Target: a minimum direct gap of 2.501 eV for CdI2 (P-3m1), to within 0.020 eV, by varying the number of layers. Calculations were done with PBE+D3(BJ) in Quantum ESPRESSO. We can carry out calculations at 1, 2, 3 and 4 layers, and at no other settings.

The first run, at 1 layer, gives 2.667 eV.

Starting from an extreme setting gave a value above the target. That leaves only the settings on one side, and 2 layers comes next, at 2.507 eV. This meets the target: 2 layers gives 2.507 eV, after two runs in all.